This search goes through 11 films with (0001) faces to find a work function of 4.924 eV, within 0.050 eV. One candidate is calculated at a time, using PBE in GPAW 26.7.0.

For each candidate, the mean nearest-neighbour distance is already known from previous calculations. The table lists these values.

```
candidate        crystal structure                     film  mean nearest-neighbour distance (Å)
Mg7Ag2Au3(0001)                  –  13 Å, Ag at the surface                                 2.71
TaGe2(0001)                 P6_222                   11.3 Å                                 2.62
Ta2NbCo9(0001)               P-3m1                   12.6 Å                                 2.52
LiIn2(0001)              CdI2 type                   21.7 Å                                 3.03
Mg2MnAu(0001)                    –   8 Å, Mn at the surface                                 2.71
Co(0001)                  P6_3/mmc                   18.2 Å                                 2.46
AgAuPt2(0001)                    –   7 Å, Pt at the surface                                 2.87
Na(0001)                         –   8 Å, Na at the surface                                 3.61
CuAu2(0001)                  P-3m1                   13.4 Å                                 2.69
FeCo2(0001)              CdI2 type                   18.5 Å                                 2.50
MoSi2(0001)                 P6_222                    6.6 Å                                 2.53
```

In films with (0001) faces, as earlier results show, the work function mostly falls as the mean nearest-neighbour distance rises: a larger mean nearest-neighbour distance goes with a smaller work function. This guides the search. First comes CuAu2(0001), with a work function of 4.827 eV. Too low. The search moves to a smaller mean nearest-neighbour distance and takes TaGe2(0001) (2.62 Å). Its result is 4.352 eV. For TaGe2(0001) the value went the wrong way, contrary to the rule of thumb. The mean nearest-neighbour distance alone does not decide the outcome, and the search continues. Since the value is too low, Co(0001) is chosen next for its smaller mean nearest-neighbour distance, 2.46 Å. It gives 4.960 eV. This is the crystal the search was aiming for.